### The band gap of crystals that contain sulfur and the search for a match

Calculations with B3LYP, run in PySCF, are used here to find which of 13 crystals that contain sulfur has a band gap of 3.3 eV, within a tolerance of 0.1 eV, testing one candidate at a time. These calculations start from structures that had already been relaxed, using PBEsol rather than the method applied here. The mean atomic mass needs no new calculation, since it is known for every candidate. Here it is.

```
candidate	mean atomic mass (u)
ZnS (zinc blende)	48.7
SrS (rock salt)	59.8
LiSbS2 (P-3m1)	48.2
Ba3GeS4 (Pm-3m)	76.6
Pb4Te2SeS (R3m)	149.4
K3SbS4 (I-43m)	45.9
Cd2SeS (P3m1)	84.0
Ba3PbS4 (Pm-3m)	93.4
Cd2HgS3 (P3m1)	86.9
Zn4SeS3 (Pm)	54.6
Cd2TeS (P3m1)	96.1
CdHgS2 (P-4m2)	94.3
ZnS (wurtzite)	48.7
```

In earlier results for crystals that contain sulfur, the mean atomic mass and the band gap have mostly moved in opposite directions, so that a higher mean atomic mass meant a smaller band gap. The search follows this trend.

For Pb4Te2SeS, tried first, the band gap is 1.5 eV. The last result lies below the target, which calls for a lower mean atomic mass. The candidate Cd2TeS, at 96.1 u, yields 1.1 eV. With Cd2TeS, the value went the wrong way despite the rule of thumb. Clearly the mean atomic mass is not the only factor, and the search continues. Since the value falls short, the search moves to K3SbS4, whose mean atomic mass of 45.9 u is lower. It gives 3.7 eV. A linear estimate from the two latest results suggests a mean atomic mass of roughly 53.6 u. Among those not yet tried, Zn4SeS3 is nearest, with 54.6 u. Its result is 3.3 eV. This is close enough to the target of 3.3 eV, so this crystal is the one the search was looking for, found after four runs.